The task: find the share of Li replaced by Na at which LiLuRhSb (F-43m) has a volume per atom of 18.101 Å³, give or take 0.080 Å³. Each trial is a PBEsol calculation run in VASP. Keep in mind that results can be obtained for 0, 33.3, 66.7 and 100 % only, so those are the settings we can check.

We start at 0 %. The result is 17.070 Å³.

We began at one end of the range and got a value below the target. The search can only continue in one direction now. Trying 33.3 % gives 17.581 Å³.

From the last two results, a straight line suggests about 67 %. So we try 66.7 %, the nearest available setting. The result is 18.094 Å³.

That is close enough to the target of 18.101 Å³, and we can stop.

The runs described above are summarised below, from first to last.

```
share replaced (%)  volume per atom (Å³)
0                                 17.070
33.3                              17.581
66.7                              18.094
```